We're looking among 12 crystals that contain oxygen for one with a band gap of 2.76 eV, give or take 0.20 eV. Each candidate is calculated with r2SCAN+rVV10 in VASP, one after the other. We took the structures as relaxed with PBE and then ran the calculations on them. What we already know for every candidate is the mean atomic mass, listed here.

```
candidate,structure,mean atomic mass (u)
Ti2GeO6,C2,29
Ca2TiSnO6,P4/mmm,34
AlInO3,R3m,38
Ba2CoMoO6,Fm-3m,53
Sc2O3,R-3c,28
La2TiRuO6,P4/mmm,52
HfSnPb2O6,P4/mmm,81
SiO2,P4_12_12,20
LuInO3,C2/m,68
KTi2BiO6,Pmm2,44
TaVO4,Cmmm,49
TaNbO5,Pm,51
```

Earlier results for crystals that contain oxygen show that those with a higher mean atomic mass mostly have a smaller band gap. That gives us a way to choose the next candidate.

1. Let's begin with Ti2GeO6. Its band gap is 4.17 eV.
2. Since that's too high, we look for a higher mean atomic mass. For AlInO3 the mean atomic mass is 38 u, and the result is 2.60 eV.

This result falls within the tolerance, which makes this crystal the one being looked for.